Aim: the share of In replaced by Y that brings the band gap of In2O3 (R-3c) to 5.994 eV, within 0.200 eV. Method: HSE06 in the unnamed code. The protocol allows runs at 0, 25, 50, 75 and 100 % and at no other settings.

I begin with a run at 0 % and obtain 2.779 eV.

I began at the extreme setting of the range. That result fell short of the target, which leaves only the settings on one side. With 25 % I get 3.562 eV.

The direction was right, but the step too short. At 50 %, further on, the result is 4.257 eV.

Moving in the same direction, I run next at 75 % and obtain 5.281 eV.

A straight line through the last two runs reaches the target at about 92 %. The nearest available setting is 100 %, which gives 6.097 eV.

This is close enough to 5.994 eV, so no further run is needed.